We searched 13 crystals that contain iridium for one with a maximum atomic spin moment of 1.8 μB, within 0.1 μB. Each candidate was calculated in turn with PBEsol in GPAW.

The candidates and their mean nearest-neighbour distance, taken from earlier calculations, are given below.

| candidate | mean nearest-neighbour distance (Å) |
|---|---|
| Al3CoNiIr (P4mm) | 2.495 |
| Al3Co2Ir (P4/mmm) | 2.486 |
| TiAlCoIr (Pmmm) | 2.569 |
| Co2RhIr (Cm) | 2.523 |
| CrIr3 (Cu3Au type) | 2.670 |
| Co2NiIr (P-6m2) | 2.480 |
| MnIr (CsCl type) | 2.600 |
| Ni3Ir (Pmm2) | 2.508 |
| MnAl4NiIr2 (Cmmm) | 2.518 |
| FeNiPtIr (P2/m) | 2.606 |
| CoCuRhIr (P3m1) | 2.565 |
| MnInNiIr (F-43m) | 2.652 |
| Ba2CaIrO6 (Fm-3m) | 2.159 |

For crystals that contain iridium, earlier results show that the maximum atomic spin moment is mostly larger where the mean nearest-neighbour distance is larger. The search made use of this.

1. For FeNiPtIr, the first candidate, the maximum atomic spin moment is 2.8 μB.
2. The value is too high. The next candidate, Co2NiIr, has a smaller mean nearest-neighbour distance of 2.480 Å and gives 1.8 μB.

This crystal meets the target of 1.8 μB, and the search ends.